The aim was to find the share of Mg replaced by Be at which MgGeP2 (I-42d) attained a density of 3.01 g/cm³ within 0.02 g/cm³. Calculations were performed with HSE06 in VASP 6.6.1. Only the settings 0, 25, 50, 75 and 100 % were available for the calculations.

At 25 %, the initial run resulted in 3.09 g/cm³. With the value above the target and only one run available, the direction was unknown. A second run at 50 % gave 3.21 g/cm³.

A linear estimate from the last two runs placed the target near 8 %. The run at 0 %, the closest available setting, yielded 3.01 g/cm³. The result was accordingly accepted as matching the target of 3.01 g/cm³, and the search was stopped.